This search targets an elastic constant C44 of 15 GPa (within 3 GPa) among 11 crystals that contain aluminium. I calculate candidates one by one with MACE-MPA-0 in MACE.

The volume per atom of each candidate is known from earlier calculations and is listed in the table below.

```
candidate,volume per atom (Å³)
HfTaAl4C5 (R3m),11.6
AlIn2AsP2 (P3m1),25.4
AlCu2W (Heusler),13.4
AlCuPt (P3m1),14.3
Al2NiPtRu (I4mm),13.7
Al4CuPt (P4/mmm),17.1
AlIn3N4 (P3m1),14.7
AlIn5Ni3 (P3m1),19.5
Ti2AlB (P6_3/mmc),14.6
Al2In3BiAs4 (R3m),28.6
YTiAl2O6 (R3),10.4
```

I guide the selection by a trend seen in earlier results for crystals that contain aluminium: a larger volume per atom mostly comes with a lower elastic constant C44.

The first candidate is Al2NiPtRu, for which I obtain 110 GPa.

Too high. A crystal with a larger volume per atom comes next, namely Al2In3BiAs4 at 28.6 Å³, which gives 14 GPa.

This crystal matches the target of 15 GPa within the tolerance, so it is the one I was looking for. The search took two runs.